For AlN (rock salt), the biaxial strain in the (001) plane is sought at which the minimum direct gap equals 5.64 eV within 0.01 eV. All runs use PBEsol in Quantum ESPRESSO 7.5. Calculations are available only at the following settings: -0.5, 0, +0.5 and +1 %.

A first calculation at 0 % returns 5.59 eV.

The result falls short of the target. To find the direction, a second run follows at -0.5 % and yields 5.64 eV. The search is complete after two runs, since the result lies within the tolerance.